## Screening crystals that contain tantalum by linear thermal expansion coefficient at 300 K

The task was to find, among 13 crystals that contain tantalum, one whose linear thermal expansion coefficient at 300 K was 5.5 ×10⁻⁶/K within 0.1 ×10⁻⁶/K. Candidates were calculated one at a time with PBEsol in VASP.

Values of shear modulus for all candidates were already available from earlier calculations:

| candidate | structure | shear modulus (GPa) |
|---|---|---|
| TaMo2 | Fmmm | 108.1 |
| Rb3TaO8 | I-42m | 14.7 |
| Hf3TaB8 | P6/mmm | 244.0 |
| TaPt | P4/mmm | 130.4 |
| TaW2N3 | R32 | 208.7 |
| TaV | CsCl type | 51.0 |
| TaSb2 | C2/m | 79.4 |
| Ti2TaB6 | R-3m | 260.4 |
| TaGaRu2 | Heusler | 128.9 |
| ZrTaCN | P4/mmm | 192.9 |
| HfTaB4 | Pmmm | 241.2 |
| Ta2Be | I4/mcm | 114.7 |
| TaW2 | I4/mmm | 129.5 |

The choice was guided by earlier results for crystals that contain tantalum: a higher shear modulus mostly went with a smaller linear thermal expansion coefficient at 300 K.

We started with Rb3TaO8, which gave 37.2 ×10⁻⁶/K.

The value exceeded the target, so we moved to a higher shear modulus and took Ti2TaB6 (260.4 GPa), which gave 4.8 ×10⁻⁶/K.

Following a straight line through the last two points to a shear modulus of about 255.1 GPa, we chose Hf3TaB8 (244.0 GPa). The result was 5.0 ×10⁻⁶/K.

From a straight line through the two latest results, the target lay near a shear modulus of 203.0 GPa. We took TaW2N3, at 208.7 GPa, and obtained 6.2 ×10⁻⁶/K.

A straight line through the last two results put the target at a shear modulus of about 229.3 GPa. Of those left, HfTaB4 came nearest, at 241.2 GPa, and gave 5.6 ×10⁻⁶/K.

With this result the crystal was identified, and the search was complete.